Let us find, among 9 crystals that contain sulfur, one whose shear modulus is 14 GPa within 1 GPa. We calculate the candidates one by one with CHGNet 0.3.0+D3(BJ) in the chgnet package. The table below lists the volume per atom of each candidate, known from earlier calculations.

| candidate | structure | volume per atom (Å³) |
|---|---|---|
| Mg2SeS | R3m | 24.0 |
| ZnCdSeS | P3m1 | 23.9 |
| Al2SeS | P-3m1 | 21.8 |
| CdS | zinc blende | 25.3 |
| Cd4Te3S | P-43m | 32.1 |
| Cd4TeS3 | P-43m | 27.5 |
| Zn2SeS | R3m | 21.1 |
| Hg2SeS | R3m | 27.5 |
| MgZnSeS | P3m1 | 22.6 |

For crystals that contain sulfur, earlier results show the volume per atom and the shear modulus mostly moving in opposite directions, so a larger volume per atom suggests a lower shear modulus. That guides our choice.

1. The first candidate is Cd4TeS3. Its shear modulus comes out as 8 GPa.
2. Since the result is too low, Mg2SeS comes next. Its volume per atom of 24.0 Å³ is smaller. The calculation gives 5 GPa.
3. This time the rule of thumb failed: Mg2SeS took us further from the target. The volume per atom alone does not decide the outcome. Being below the target, the result points to a smaller volume per atom. For Zn2SeS (volume per atom 21.1 Å³), the calculation gave 15 GPa.

The result is close enough, so the search can stop here with this crystal.